**Using pressure to steer LiScFe2O4 (P4/mmm) toward a chosen maximum atomic spin moment**

At which pressure does the maximum atomic spin moment of LiScFe2O4 (P4/mmm) reach 2.46 μB, within 0.01 μB? We answer this with PBE calculations in VASP. Only the settings 0, 2, 4, 6 and 8 GPa are available, so the search is limited to these values.

First setting: 0 GPa. Result: 2.62 μB.

The value from the first run, made at the extreme setting, is too high. With only one direction left, we take 4 GPa next. The result is 2.50 μB.

Following a straight line through the two latest results, the target should lie near 5.3 GPa. The run at 6 GPa, the nearest setting, gives 2.46 μB.

This meets the target of 2.46 μB within the tolerance. The search is complete.

The table below lists all runs described above, in the order in which they were made.

| pressure (GPa) | max. spin moment of an atom (μB) |
|---|---|
| 0 | 2.62 |
| 4 | 2.50 |
| 6 | 2.46 |